Searching crystals of space group Cm for a chosen minimum direct gap

Among 14 crystals of space group Cm, we looked for one with a minimum direct gap of 1.90 eV, allowing 0.07 eV, and evaluated the candidates one by one with LDA in GPAW. Earlier calculations give the formation energy of each candidate, listed below.

```
candidate      formation energy (eV/atom)
TiZnTeO6                            -2.01
Cs2Zn2Sb2SeS5                       -0.81
Cs2Hg2Sb2SeS5                       -0.61
Al2InSb2As                          -0.20
Al2In2As3P                          -0.33
Cd3PbSe4                            -0.45
Mg5CdO6                             -2.59
AlGa2InAs4                          -0.32
LiPSe2                              -0.53
Al3GaSbAs3                          -0.35
AlGa2In2As5                         -0.29
GeSnTe2                             -0.18
MgZnO2                              -2.32
Mg2Zn3O5                            -2.18
```

Earlier results for crystals of space group Cm show that those with a higher formation energy mostly have a smaller minimum direct gap, which guides the choice among these candidates.

The first candidate is Mg2Zn3O5, whose minimum direct gap comes out as 1.62 eV.

This is too low, so we turned to a crystal with a lower formation energy: Mg5CdO6, whose formation energy is -2.59 eV/atom, gives 1.95 eV.

This lies within the tolerance around the target of 1.90 eV, so this crystal is the one sought, found after two runs.